On the strain along [001] under uniaxial stress required for a given mean nearest-neighbour distance in BaTi2PbO6 (Amm2)

This page records a search for the strain along [001] under uniaxial stress that brings the mean nearest-neighbour distance of BaTi2PbO6 (Amm2) to 2.022 Å (tolerance 0.001 Å), using PBEsol as implemented in VASP 6.6.1. The available settings are limited to -1.6, -0.8, 0, +0.8 and +1.6 %.

The value obtained at 0 %, the starting point, is 2.031 Å. This is above the target. Since a single run does not show which direction to take, a second run is made at -1.6 %, giving 2.039 Å. Fitting a straight line to the two most recent points suggests about +1.80 %. The closest setting that can be used is +1.6 %, where the result is 2.022 Å. As this lies within the tolerance around the target value, 2.022 Å, the search stops here after three runs.